Locating a crystal with a chosen mean nearest-neighbour distance among crystals that contain barium

We look for a crystal among 13 crystals that contain barium whose mean nearest-neighbour distance is 1.765 Å, to within 0.020 Å. Each candidate is calculated separately with MACE-MPA-0+D3(BJ), using MACE 0.3.16.

For every candidate, the mean atomic mass is known beforehand. It is given in the following table.

```
candidate            mean atomic mass (u)
BaSr2Si6N2O12 (P-3)                    30
BaCaHfSnO6 (I-4)                       57
Ba2SI2 (Ibam)                         112
Ba3SrO8 (Immm)                         52
BaSrHf2O6 (Imm2)                       68
BaCSNCl (P2_1/m)                       46
BaSnP2O8 (C2/m)                        37
Ba2SrTi3O9 (P3m1)                      43
BaLi2Ta2O7 (I4/mmm)                    52
BaSc2SnO6 (R32)                        44
BaCaZr2O6 (P4/mmm)                     46
Ba4ZrHf3O12 (Im-3m)                    68
BaNaTiNbO6 (F-43m)                     40
```

The choice is guided by earlier results for crystals that contain barium. In those, crystals with a higher mean atomic mass mostly show a larger mean nearest-neighbour distance.

We begin with BaCaHfSnO6. Result: 2.182 Å. That is too high, so a crystal with a lower mean atomic mass is next: BaSr2Si6N2O12, with a mean atomic mass of 30 u. It gives 1.771 Å. The search is complete: this is the crystal we were after, found after two runs.